Search among crystals that contain molybdenum for a crystal with a specified minimum direct gap

To identify a crystal with a minimum direct gap of 3.053 eV (tolerance 0.030 eV) among 13 crystals that contain molybdenum, GLLB-SC calculations were run in GPAW for one candidate at a time. All crystal structures had been relaxed with PBE+D3(BJ) before these calculations.

Known values of the mean atomic mass for all candidates were as follows.

| candidate | structure | mean atomic mass (u) |
|---|---|---|
| Mo4TeSeS6 | Pm | 65.2 |
| Mo2Se3S | P2_1/m | 76.8 |
| W3MoSe5S3 | P3m1 | 94.9 |
| Mo4SeS7 | P3m1 | 57.3 |
| MoTeSe | Pmma | 100.8 |
| Mo2Te3Se | P3m1 | 108.9 |
| WMoSe4 | C2/m | 99.3 |
| WMoTe4 | Cm | 131.7 |
| WMoSe3S | P3m1 | 91.5 |
| WMoSe4 | Pmmn | 99.3 |
| TiMoN2F4 | Amm2 | 31.0 |
| Mo2Se3S | P-3m1 | 76.8 |
| Mo2TeSeS2 | Cm | 77.1 |

For crystals that contain molybdenum, previous results indicated that a higher mean atomic mass was mostly accompanied by a smaller minimum direct gap. This trend was used to choose the next candidate.

The search began with WMoSe4 (Pmmn), which gave 1.457 eV.

The next candidate, TiMoN2F4, was chosen for its lower mean atomic mass of 31.0 u, because the previous value was too low. It gave 3.047 eV.

This value agreed with the target of 3.053 eV within the tolerance, and the crystal was taken as the one sought.